## Which of the crystals that contain indium has the wanted estimated Vickers hardness

Here, 10 crystals that contain indium are candidates, and the task is to find one whose estimated Vickers hardness is 4.7 GPa, within 0.1 GPa. Estimated Vickers hardness is calculated for each in turn with PET-OMAD-S in UPET.

Each candidate's bulk modulus, known from earlier calculations, is given in the following table.

| candidate | bulk modulus (GPa) |
|---|---|
| Al3Ga2In2Sb7 (I-4m2) | 46.3 |
| In5SbAs4 (Imm2) | 49.8 |
| Al3Ga3InAs7 (Cm) | 62.9 |
| In5Sb3As2 (I-4m2) | 45.8 |
| AlIn2AsN2 (I-4m2) | 111.2 |
| GaIn2N3 (I-4m2) | 144.3 |
| In3Sb2P (Imm2) | 47.1 |
| Al2GaIn3As6 (P3m1) | 59.1 |
| Al5GaInAs6P (Cm) | 66.6 |
| In4SbAs2P (P-42m) | 52.2 |

In earlier results for crystals that contain indium, crystals with a higher bulk modulus mostly show a higher estimated Vickers hardness, and the candidates are chosen accordingly.

For the first candidate, In3Sb2P, the result is 3.2 GPa.

Al5GaInAs6P follows, as its bulk modulus of 66.6 GPa is higher and the last result was too low. The result is 5.3 GPa.

In4SbAs2P follows, as its bulk modulus of 52.2 GPa is lower and the last result was too high. The result is 3.7 GPa.

The last two results, joined by a straight line, suggest a bulk modulus near 61.2 GPa. Next is Al3Ga3InAs7 (62.9 GPa), the closest remaining, with 5.1 GPa.

From a linear estimate through the last two results, the target lies near a bulk modulus of 59.8 GPa. The closest remaining candidate is Al2GaIn3As6, at 59.1 GPa, giving 4.4 GPa.

After five runs, no crystal matching the target of 4.7 GPa was found. The results and the search rule place the required bulk modulus between 59.1 GPa and 62.9 GPa. No remaining candidate lies in this interval. Closest so far: Al2GaIn3As6, with 4.4 GPa.